Among 12 crystals of space group I4/mmm, one with a Debye temperature of 280.7 K to within 30.0 K was sought. Candidates were calculated one at a time with SevenNet-l3i5 in SevenNet 0.13.0.

The table that follows gives the mean atomic mass of each candidate, known in advance.

| candidate | mean atomic mass (u) |
|---|---|
| Sc4AlN5 | 27.68 |
| Sr3Ca5 | 57.91 |
| CoCu2 | 62.01 |
| ZrW2Si2 | 103.01 |
| BaTiSb2 | 107.18 |
| Au3Pd5 | 140.38 |
| YSc2GaN4 | 38.07 |
| Sc2AlN3 | 26.49 |
| Co2NiCu | 60.03 |
| Sc2GaN3 | 33.61 |
| Sc2InN3 | 41.13 |
| Al2Co2Cu | 47.08 |

In earlier results for crystals of space group I4/mmm, a higher mean atomic mass usually came with a lower Debye temperature. Candidates were selected with this in mind.

The first candidate is Co2NiCu, with a calculated Debye temperature of 457.4 K. The value lies above the target. The search therefore moves to ZrW2Si2, whose mean atomic mass of 103.01 u is higher, and obtains 297.5 K. Hence this crystal is the one being looked for, and no further candidates need to be examined.